Here we search for the biaxial strain in the (001) plane that brings the density of PdPb2 (I4/mcm) to 11.646 g/cm³ within 0.020 g/cm³, using PET-OMat-S in UPET 0.3.1. We can only run the calculation at the following settings: 0, +1.5, +3 and +4.5 %.

At 0 %, the starting point, the result is 11.769 g/cm³. The value so far is too high. Since stretching a crystal usually lowers its density, the next run uses +3 %, which gives 11.521 g/cm³. A straight line through the last two runs reaches the target at about +1.5 %. The nearest setting available is +1.5 %, and it gives 11.643 g/cm³. This matches the target of 11.646 g/cm³ within the tolerance, so the search stops after three runs.